This section searches 9 crystals that contain vanadium for one whose shear modulus is 97.3 GPa, within 4.0 GPa. Each candidate is calculated separately with PET-OMat-S in UPET. The formation energy of each candidate, known from earlier calculations, is listed in the following table.

```json
[
  {"candidate": "TaVB2 (R-3m)", "formation energy (eV/atom)": -0.5136},
  {"candidate": "VAu3 (Cu3Au type)", "formation energy (eV/atom)": 0.0800},
  {"candidate": "ZrV2CN2 (Imm2)", "formation energy (eV/atom)": -1.0055},
  {"candidate": "ZrVN2 (Imm2)", "formation energy (eV/atom)": -1.2082},
  {"candidate": "V6WN7 (R-3)", "formation energy (eV/atom)": -0.9000},
  {"candidate": "VCoSi2 (P4/mmm)", "formation energy (eV/atom)": -0.3412},
  {"candidate": "TiVMoC2 (R3m)", "formation energy (eV/atom)": -0.5093},
  {"candidate": "Hf2V2SiGe (P4mm)", "formation energy (eV/atom)": -0.6682},
  {"candidate": "HfVN2 (P-3m1)", "formation energy (eV/atom)": -1.1509}
]
```

In selecting candidates, use was made of the observation that crystals that contain vanadium with a higher formation energy mostly have a lower shear modulus, according to earlier results.

HfVN2 is calculated first and gives 134.0 GPa. The value exceeds the target. The next candidate therefore has a higher formation energy: V6WN7, at −0.9000 eV/atom, which gives 102.3 GPa. To lower the result, a candidate with a higher formation energy is selected: Hf2V2SiGe (−0.6682 eV/atom), giving 62.4 GPa. The search ended without a result. On the evidence of the computed values and the rule that guided the selection, the sought crystal would have a formation energy between −0.9000 eV/atom and −0.6682 eV/atom, but none of the remaining untried candidates falls within that range. The closest value obtained was that of V6WN7, at 102.3 GPa.